We search 12 crystals that contain aluminium for a band gap of 4.15 eV, allowing 0.10 eV. One candidate at a time is calculated with PBE0@PBE in GPAW. Before these calculations, all structures were relaxed with a different method, PBEsol. The mean atomic mass of each candidate is already known and is listed below.

| candidate | mean atomic mass (u) |
|---|---|
| Al2InN3 (Cmc2_1) | 35.13 |
| AlGaInAs3 (Cm) | 72.72 |
| Al3Sb2P (I-4m2) | 59.24 |
| GaAlSb2 (R3m) | 85.06 |
| MgAl2S4 (spinel) | 29.50 |
| Ba2AlSbO6 (Fm-3m) | 51.94 |
| Zn2Al3InO8 (R-3m) | 32.47 |
| Al5In3N8 (P3m1) | 36.96 |
| Al3Ga3As5P (Cm) | 57.97 |
| YAlO3 (R-3c) | 32.78 |
| Al3Sb2As (P3m1) | 66.56 |
| Al2In3N5 (Cm) | 46.85 |

Earlier results hold a useful trend for crystals that contain aluminium. Their band gaps mostly fall as their mean atomic masses rise, so a higher mean atomic mass points to a smaller band gap, and this guides the choice. The calculation for Al2In3N5, the first candidate, gives 2.37 eV. This is too low, so the next candidate has a lower mean atomic mass: Zn2Al3InO8, at 32.47 u. It gives 5.28 eV. Joining the last two results by a straight line gives a mean atomic mass of about 38.05 u. Among those left, Al5In3N8, at 36.96 u, is nearest. Its result is 2.12 eV. The linear estimate from the last two results places the target near a mean atomic mass of 34.08 u. The closest candidate left is Al2InN3 (35.13 u), which yields 4.14 eV. This is the crystal sought. It was found after four runs.